Target for InP (zinc blende): a volume per atom of 25.06 Å³, within 0.02 Å³. I vary the biaxial strain in the (001) plane and calculate each setting with PBEsol+D3(BJ) in SIESTA 5.4.2. I can only run the calculations at -1, -0.5, 0, +0.5 and +1 %.

Starting point: 0 %, giving 25.17 Å³. Stretching a crystal usually gives it more volume. With the current value too high, that points me to −1 %, and the run there gives 24.95 Å³.

Taking the last two points as a straight line puts the target at roughly −0.50 %, so I go to −0.5 %, the nearest setting. It gives 25.06 Å³. That is within the tolerance, so I stop here after three runs.